Search among crystals of space group R3m that contain nitrogen for a specified elastic constant C11

Among 13 crystals of space group R3m that contain nitrogen, one is sought whose elastic constant C11 equals 261.44 GPa to within 10.00 GPa. Calculations with PET-OMAD-S in UPET 0.3.1 are made for a single candidate at a time.

Earlier calculations give the following values of formation energy for the candidates.

| candidate | formation energy (eV/atom) |
|---|---|
| Al2Ga3AsN4 | -0.6744 |
| GaInN2 | -0.2356 |
| Zr2Ti2CN3 | -1.6874 |
| ZrVCN | -1.1049 |
| In5As3N2 | 0.0934 |
| Ga2In3N5 | -0.1797 |
| Zr3VC2N2 | -1.2743 |
| Hf3VC2N2 | -1.3148 |
| TiWCN | -0.8195 |
| ScAlN2 | -1.5016 |
| Sc2Al2GaN5 | -1.3232 |
| Ti3VC2N2 | -1.3257 |
| GaBN2 | -0.5929 |

Earlier results for crystals of space group R3m that contain nitrogen show that those with a higher formation energy mostly have a lower elastic constant C11, and this guides the choice of candidates.

A first calculation, for Ti3VC2N2, returns 474.66 GPa.

Since the result is above the target, GaInN2 is chosen next for its higher formation energy of -0.2356 eV/atom. Its result is 249.17 GPa.

Since the result is below the target, GaBN2 is chosen next for its lower formation energy of -0.5929 eV/atom. Its result is 383.84 GPa.

No crystal meeting the requirement was identified. The results gathered so far, together with the selection rule, indicate a formation energy in the range -0.5929 eV/atom to -0.2356 eV/atom. There is no untried candidate in that range. Of the crystals examined, GaInN2 came nearest, at 249.17 GPa.